**SiO2 (rutile): the share of Si replaced by Ge needed for a wanted lattice parameter c**

Using rigid-ion Morse in LAMMPS, I look for the share of Si replaced by Ge at which SiO2 (rutile) reaches a lattice parameter c of 2.7402 Å, within 0.0070 Å. I can run calculations only at the following settings: 0, 25, 50, 75 and 100 %.

My first run is at 50 %. It gives 2.8115 Å. Too high so far. I probe 0 % to see which way the value moves, and obtain 2.7432 Å. This meets the target within the tolerance, which ends the search after two runs.